The density of NbAg (P4/mmm) as a function of biaxial strain in the (001) plane

I looked for the biaxial strain in the (001) plane at which NbAg (P4/mmm) has a density of 9.82 g/cm³, allowing 0.02 g/cm³ either way, and used PBEsol in Quantum ESPRESSO for every run. Runs can be done at -3, -1.5, 0, +1.5 and +3 % and at no other setting.

The search began at 0 %, with a result of 9.92 g/cm³. At this point the result was too high. It is known that stretching a crystal usually lowers its density, and that told me which side to search on. The next setting was +3 %, with a result of 9.75 g/cm³. A linear estimate from the last two runs points to about +1.8 %. I used +1.5 %, the closest available setting, and it gave 9.82 g/cm³. Since this lies within the tolerance, no further runs were needed. The search took three runs in total.